## Adjustment of the lattice parameter a of BaTi2PbO6 (P4/mmm) by pressure

The question addressed here is what pressure gives BaTi2PbO6 (P4/mmm) a lattice parameter a of 3.88 Å, within 0.01 Å. It is answered by a sequence of PBEsol calculations in VASP 6.6.1. Calculations are available only at the following settings: 0, 5, 10 and 15 GPa.

The initial setting is 5 GPa, and the corresponding result is 3.92 Å.
So far the result is too high. It is known that pressure usually shortens the lattice parameters. The search therefore moves to 10 GPa, which yields 3.88 Å.
This value meets the target of 3.88 Å within the tolerance, which concludes the search.